Looking through crystals that contain lead for the right density of states near the Fermi level

To find which of 15 crystals that contain lead reaches a density of states near the Fermi level of 0.34 states/eV per atom (within 0.03 states/eV per atom), I calculated candidates one after the other using WC in GPAW 26.7.0. All structures had been relaxed beforehand with PBE. Below is the mean atomic mass of each candidate, which was known beforehand.

\begin{tabular}{lrr}
\hline
candidate & structure & mean atomic mass (u) \\
\hline
HgPb3Te2S2 & P4/mmm & 143 \\
Ti2Pb2P3Cl3 & P-6m2 & 71 \\
GeSnPb2 & P3m1 & 151 \\
ZnPbS2 & P4/mmm & 84 \\
BaRu2PbO6 & Imm2 & 64 \\
PbBi & WC type & 208 \\
GePb3C2 & P3m1 & 120 \\
BePbS2 & P4/mmm & 70 \\
CdPbS2 & P4/mmm & 96 \\
PbBi & R-3m & 208 \\
Ta6SnPb & Pm-3 & 176 \\
SnPbBiSb & R3m & 164 \\
ZnPbAsP & R3m & 95 \\
Si5Sn2Pb & Cmm2 & 73 \\
CoAg2Pb & Heusler & 120 \\
\hline
\end{tabular}

Among crystals that contain lead, a higher mean atomic mass has mostly gone with a higher density of states near the Fermi level in earlier results. That steered which candidate I picked next.

Starting with Si5Sn2Pb, I got a density of states near the Fermi level of 0.09 states/eV per atom. Since the result was too low, I moved to a crystal with a higher mean atomic mass, GePb3C2 (120 u), and got 0.24 states/eV per atom. A linear estimate from the last two results gives a mean atomic mass of about 151 u. The nearest candidate still left was GeSnPb2 (151 u), which gave 0.58 states/eV per atom. With the result too high, HgPb3Te2S2 came next because of its lower mean atomic mass (143 u). It gave 0.33 states/eV per atom. Since this is within the tolerance, this crystal is the answer, found after four runs.